Sought is the biaxial strain in the (0001) plane at which ZnTe (wurtzite) has a band gap of 1.74 eV, within 0.01 eV. Calculations with HSE06 in PySCF 2.15.1 are used. All structures had been relaxed with PBE before the values were calculated. The settings available for runs are limited to 0, +0.8, +1.6 and +2.4 %.

Starting at 0 %, the result is 1.77 eV. The opening run at the outermost setting gave too high a value. The search was accordingly continued on the only side left, with +0.8 %, for which 1.74 eV was obtained. This is within the tolerance, and the search ends.